# Finding the biaxial strain in the (001) plane that gives HfTi2VO8 (Cm) a set volume per atom

Goal: a volume per atom of 13.021 Å³ ± 0.050 Å³ for HfTi2VO8 (Cm), by varying the biaxial strain in the (001) plane. Calculations: SevenNet-0+D3(BJ), SevenNet. Runs can be made at -3, -1.5, 0, +1.5 and +3 % only.

Start at +1.5 %, which gives 12.864 Å³. Stretching a crystal usually gives it more volume. With the value too low, the search moves to +3 %, which gives 13.123 Å³. The target 13.021 Å³ lies between the results for +1.5 % and +3 %, but neither is within the tolerance. Closest is +3 %, with 13.123 Å³. A straight line between the two reaches the target at about +2.4 %.